For 13 crystals of two elements, the task is to find one whose density equals 8.435 g/cm³ within 0.300 g/cm³, by calculating the density of single candidates in VASP with SOGGA.

The mean atomic mass of each candidate is already known and is listed below.

```
candidate    structure  mean atomic mass (u)
Ti3Si2          P4/mbm                  40.0
CoSn         NiAs type                  88.8
YN           rock salt                  51.5
CoO          rock salt                  37.5
Nb3W             Fm-3m                 115.6
Mn3Ge         P6_3/mmc                  59.4
MgTe       zinc blende                  76.0
Cu2O             Pn-3m                  47.7
V3W              Fm-3m                  84.2
TaNb3            Fm-3m                 114.9
LuS          rock salt                 103.5
InAs         rock salt                  94.9
ZnTe            P6_422                  96.5
```

In earlier results for crystals of two elements, the mean atomic mass and the density mostly rise together: a higher mean atomic mass goes with a higher density. This trend is used in selecting the next candidate.

A first calculation for Nb3W gave a density of 11.431 g/cm³. As the last result is too high, V3W, with a lower mean atomic mass (84.2 u), was calculated next and gave 10.307 g/cm³. To bring the value down, the search moved to a lower mean atomic mass: Mn3Ge, with 59.4 u, gave 8.635 g/cm³. This crystal reproduces 8.435 g/cm³ within the tolerance and is therefore the one that was looked for.